## Target estimated Vickers hardness in crystals of space group P1

Search among 10 crystals of space group P1 for an estimated Vickers hardness of 4.54 GPa (tolerance 0.20 GPa). Each candidate run separately, PET-MAD-S 1.6 in UPET 0.3.1.

Candidates with their volume per atom, as calculated before:

```json
[
  {"candidate": "AlIn5SbAs3P2", "volume per atom (Å³)": 27.5},
  {"candidate": "Ga4B2Sb5P", "volume per atom (Å³)": 23.2},
  {"candidate": "Ga4B2Sb3P3", "volume per atom (Å³)": 20.3},
  {"candidate": "AlGaIn6P8", "volume per atom (Å³)": 24.3},
  {"candidate": "Al2GaAs2P", "volume per atom (Å³)": 22.1},
  {"candidate": "AlIn5SbAs3PN", "volume per atom (Å³)": 25.4},
  {"candidate": "Ga2InB3As2P4", "volume per atom (Å³)": 17.2},
  {"candidate": "Si2Ge3SnN8", "volume per atom (Å³)": 11.3},
  {"candidate": "Al2Ga4As3P3", "volume per atom (Å³)": 21.6},
  {"candidate": "Ga2In4Sb3AsP2", "volume per atom (Å³)": 28.4}
]
```

For crystals of space group P1, earlier results give a trend: where the volume per atom is larger, the estimated Vickers hardness is mostly lower. The choice of candidates follows this.

The first candidate, AlGaIn6P8, gives 5.15 GPa. Too high, so the search moves to a larger volume per atom. AlIn5SbAs3PN, with 25.4 Å³, gives 4.53 GPa. Accepted as the crystal looked for. Total: two runs.